## Screening of crystals of three elements for a target value of band gap

A crystal with a band gap of 2.503 eV, within a tolerance of 0.200 eV, is sought among 13 crystals of three elements. Calculations are performed one crystal at a time, with PBE+D3(BJ) in CP2K. The crystal structures used here had previously been relaxed with PBEsol. The mean atomic mass of each candidate is already known and is listed below.

| candidate | structure | mean atomic mass (u) |
|---|---|---|
| In5Sb2As3 | R3m | 104.2 |
| In2SbAs | P3m1 | 106.6 |
| Rb2PbO2 | P2_12_12_1 | 82.0 |
| Al3AsP2 | Imm2 | 36.3 |
| BiSbTe4 | P-6m2 | 140.2 |
| Ga3AlAs4 | Pm | 67.0 |
| LiCdAg2 | P4/mmm | 83.8 |
| Li2PbO2 | P2_12_12_1 | 50.6 |
| BAsO4 | I-4 | 25.0 |
| Mg3CdO4 | C2/m | 31.2 |
| BaNaBi | P-62m | 123.1 |
| AlAsO4 | P3_121 | 27.7 |
| NaAgF2 | P4/mmm | 42.2 |

Earlier results for crystals of three elements show that those with a higher mean atomic mass mostly have a smaller band gap. This is used to guide the choice of candidates.

A first calculation for In2SbAs gave a band gap of 0.000 eV. To bring the value up, the next pick had a lower mean atomic mass. It was NaAgF2, whose mean atomic mass was 42.2 u, and the result was 0.388 eV. As the last result is too low, BAsO4, with a lower mean atomic mass (25.0 u), was calculated next and gave 4.448 eV. Joining the last two results by a straight line, the target corresponds to a mean atomic mass of approximately 33.2 u. The calculation for Mg3CdO4, the nearest remaining candidate at 31.2 u, gave 2.384 eV. The value falls within the tolerance, so the search was stopped at this crystal.